At what strain along [100] under uniaxial stress does CdZnS2 (P-4m2) reach a mean nearest-neighbour distance of 2.413 Å, within 0.001 Å? Calculations with PBE in GPAW can answer that, as follows. Of all the settings one might want, only -4.5, -3, -1.5 and 0 % can actually be computed.

Starting at 0 %, the calculation gives 2.420 Å.

The value so far is too high. Since stretching a crystal usually moves its atoms apart, the next setting to try is -1.5 %, which gives 2.413 Å.

That is within tolerance of the target, so the search stops here.